AlPd6BBi (P-6): adjusting the strain along [0001] under uniaxial stress to set the mean nearest-neighbour distance

The question is at which strain along [0001] under uniaxial stress the mean nearest-neighbour distance of AlPd6BBi (P-6) reaches 2.4008 Å, within 0.0006 Å. I answered it with PBEsol calculations in VASP. Calculations can only be done at -3.6, -2.4, -1.2 and 0 %.

Starting at −1.2 %, the result is 2.4048 Å. So far the value is too high. The next setting follows from the fact that stretching a crystal usually moves its atoms apart, which points to −2.4 %. Its result is 2.4009 Å. The value is acceptably close to 2.4008 Å, so no further runs are needed.